The question here is which of 12 films that contain gallium has a surface energy of 0.789 J/m², to within 0.040 J/m². I calculated the surface energy of the candidates one after another with MACE-MPA-0+D3(BJ), using MACE 0.3.16.

The following table gives the previously calculated mean nearest-neighbour distance for each candidate.

| candidate | crystal structure | film | mean nearest-neighbour distance (Å) |
|---|---|---|---|
| LuGaO3(11-20) | R3c | 10.8 Å | 1.942 |
| GaInSb2(11-20) | R3m | 9.1 Å | 2.695 |
| GaIn2P3(010) | Imm2 | 6.1 Å | 2.451 |
| ScGaN2(11-20) | P3m1 | 5.1 Å | 1.930 |
| Ga3SbP2(010) | Imm2 | 18.2 Å | 2.394 |
| GaAlP2(100) | Pmn2_1 | 5.8 Å | 2.319 |
| Al2GaN3(010) | Imm2 | 4.7 Å | 1.839 |
| AlGaO3(0001) | R-3 | 8.9 Å | 1.861 |
| Na2LiGaAs2(110) | Cmce | 9.2 Å | 2.656 |
| GaP(110) | zinc blende | 7.7 Å | 2.334 |
| Ga2InN3(010) | Cm | 10.0 Å | 1.948 |
| LiGaS2(100) | Pmn2_1 | 5.7 Å | 2.224 |

Earlier results for films that contain gallium show that those with a larger mean nearest-neighbour distance mostly have a lower surface energy. I used this trend to guide the choice of candidates. The first candidate was ScGaN2(11-20), for which I obtained a surface energy of 1.678 J/m². Since the result is above the target, the next candidate was Ga3SbP2(010), with a larger mean nearest-neighbour distance of 2.394 Å. This gave 1.007 J/m². A linear estimate from the last two results places the target near a mean nearest-neighbour distance of 2.545 Å. The nearest remaining candidate is GaIn2P3(010), with 2.451 Å, which gave 0.860 J/m². That is too high. Moving to a larger mean nearest-neighbour distance, I calculated Na2LiGaAs2(110), whose mean nearest-neighbour distance is 2.656 Å, and found 0.788 J/m². This agrees with 0.789 J/m² within the tolerance, so no further candidates needed to be examined.